Which of 11 crystals that contain scandium has a formation energy of -2.022 eV/atom, within 0.100 eV/atom? The formation energy is calculated with LDA in SIESTA, one candidate at a time. The table below lists the mean nearest-neighbour distance of each candidate from earlier calculations.

```
candidate    structure  mean nearest-neighbour distance (Å)
ScAl2GaN4           Cm                               1.9090
Sc4InN5           Immm                               2.2025
Sc2GeTe2Se2      I-4m2                               2.7517
ScSbTe3           P2/m                               2.8976
ScInGeTe4        I-4m2                               2.8999
ScAlInN3          P3m1                               2.1572
ScInO3             R3c                               2.0564
Sc2TaNbO8         Immm                               1.9785
ScBN2            P-3m1                               1.8164
ScRe6Ge6        P6/mmm                               2.6146
ScPd5I2         I4/mmm                               2.7178
```

The choice is guided by earlier results for crystals that contain scandium, in which a larger mean nearest-neighbour distance mostly coincides with a higher formation energy.

1. The search begins with Sc2TaNbO8. Its formation energy is -3.537 eV/atom.
2. This lies below the target. With its larger mean nearest-neighbour distance of 2.6146 Å, ScRe6Ge6 is calculated next and gives 0.135 eV/atom.
3. From a straight line through the two latest results, the target corresponds to a mean nearest-neighbour distance of roughly 2.2409 Å. Among the remaining crystals, Sc4InN5 (2.2025 Å) is closest. Its result is -2.080 eV/atom.

The crystal matches the target value -2.022 eV/atom within the tolerance, which ends the search.